## Target mean nearest-neighbour distance of Ba2LiOsO6 (Fm-3m): scan over biaxial strain in the (111) plane

The aim was to find the biaxial strain in the (111) plane at which the mean nearest-neighbour distance of Ba2LiOsO6 (Fm-3m) reached 2.1413 Å, within 0.0005 Å. This was answered with PET-OMat-S calculations in UPET. Only the settings -0.75, 0, +0.75 and +1.5 % were available for the runs.

The search began at 0 %, which gave 2.1396 Å. With the value so far too low, the search moved to the side indicated by the physics, because stretching a crystal usually moves its atoms apart. The run at +0.75 % gave 2.1410 Å. This was within the tolerance, and the search ended after two runs.